**Finding the right pressure for a chosen lattice parameter c in Ti2HgN2 (P4mm)**

At what pressure does the lattice parameter c of Ti2HgN2 (P4mm) reach 4.987 Å, to within 0.020 Å? Calculations with PBEsol in Quantum ESPRESSO answer the question. The choice is limited, as the calculations can be carried out only at 0, 5, 10 and 15 GPa.

The opening run is made at 0 GPa and returns 5.300 Å. Because pressure usually shortens the lattice parameters, a value that is too high points towards 5 GPa. Running that setting yields 5.121 Å.

A linear estimate from the last two runs points to roughly 8.7 GPa, so the next run is at 10 GPa, the nearest available, giving 5.000 Å. That is within the tolerance, so the search stops here.